Using GFN1-xTB in tblite 0.8.0, we look for the biaxial strain in the (110) plane that brings the strain normal to the plane of Sn (diamond) to 0.997 %, within 0.090 %. We're limited here, because the only settings available for a run are -1, -0.5, +0.5 and +1 %.

Beginning at +0.5 %, the result is -0.453 %.
What we have so far is too low. Physics helps here: a crystal that is stretched in a plane usually gets thinner across it. Following that, the next setting is -1 %, and it gives 0.940 %.
That is within the tolerance of the target, so the search stops here.